### Finding the biaxial strain in the (0001) plane that gives BiSbTe2 (P3m1) the wanted mean nearest-neighbour distance

At which biaxial strain in the (0001) plane does the mean nearest-neighbour distance of BiSbTe2 (P3m1) reach 3.0481 Å, within 0.0020 Å? I ran PBE+D3(BJ) calculations in VASP to find out. Calculations were possible at -3.6, -2.4, -1.2 and 0 %, and at no other settings.

Starting point 0 %, result 3.0594 Å. The value so far is too high. Since stretching a crystal usually moves its atoms apart, the next run goes to −1.2 %, which gives 3.0481 Å. That meets the target of 3.0481 Å within the tolerance. The search is finished.